We want a crystal with a substitution energy of 1.90 eV, to within 0.05 eV, from a list of 8 cobalt-doped crystals that contain palladium. The calculations, with PBEsol in the unnamed plane-wave code, go one candidate at a time.

The starting point is the distance to the site's neighbours of each candidate, which earlier calculations have already supplied:

| candidate | crystal structure | defect | mean distance to neighbours (Å) |
|---|---|---|---|
| Fe3NiPdPt | Amm2 | Co-doped, cell of 36 atoms | 2.6049 |
| Cd3Pd | Cu3Au type | Co-doped, cell of 32 atoms | 2.9016 |
| In3Pd2 | P-3m1 | Co-doped, cell of 30 atoms | 2.8114 |
| MnPdGe | P-62m | Co-doped, cell of 27 atoms | 2.7563 |
| PdPtTe4 | P2/m | Co-doped, cell of 24 atoms | 2.5426 |
| Ni5Pd | C2/m | Co-doped, cell of 36 atoms | 2.5212 |
| Ti2PdPt9 | P4/mmm | Co-doped, cell of 24 atoms | 2.7000 |
| NbCuPd6 | P4/mmm | Co-doped, cell of 32 atoms | 2.7180 |

In earlier results for cobalt-doped crystals that contain palladium, the distance to the site's neighbours and the substitution energy have mostly risen together, so that a larger distance to the site's neighbours meant a higher substitution energy. The search follows this trend.

We start with Co-doped Fe3NiPdPt. Its substitution energy is 0.12 eV.

The last result lies below the target, which calls for a larger distance to the site's neighbours. The candidate Co-doped Cd3Pd, at 2.9016 Å, yields 1.88 eV.

This result is within the tolerance, and so this crystal is the answer to the search.